**Finding the biaxial strain in the (100) plane that gives FeCo2Ni (P4/mmm) a chosen strain normal to the plane**

For FeCo2Ni (P4/mmm) I look for the biaxial strain in the (100) plane at which the strain normal to the plane comes to -0.61 %, within 0.10 %, using PET-OMat-S calculations in UPET. The runs I have available cover -1, -0.5, +0.5 and +1 % and nothing in between.

I begin at +1 %, which gives -1.31 %. The current result is too low. I use the fact that a crystal that is stretched in a plane usually gets thinner across it, so +0.5 % is the natural next step. It gives -0.66 %. That meets the target -0.61 % within the tolerance, and I stop.